# Finding the strain along [001] under uniaxial stress that gives SrNb2PbO6 (P4/mmm) a chosen density

In this example we want to find the strain along [001] under uniaxial stress at which the density of SrNb2PbO6 (P4/mmm) comes to 7.31 g/cm³, within 0.01 g/cm³. We answer this with calculations using PET-MAD-S 1.6 in UPET 0.3.1. Only -2, -1, 0, +1 and +2 % are available as settings for the runs, and any answer must be chosen from among them.

To get started, we calculate at 0 % and obtain 7.22 g/cm³. With a value that is too low, we can use what physics tells us to pick the next setting. In this case stretching a crystal usually lowers its density, which points toward -1 %, and that setting gives 7.26 g/cm³. From a linear estimate based on the latest two runs, the target should be reached at about -2.2 %. We choose -2 % as the nearest setting and obtain 7.31 g/cm³. This is close enough to 7.31 g/cm³ to count as a match, so no further runs are needed. In total we made three runs.

For reference, here are all of these runs again, in the order they were made.

```
strain (%)  density (g/cm³)
0                      7.22
-1                     7.26
-2                     7.31
```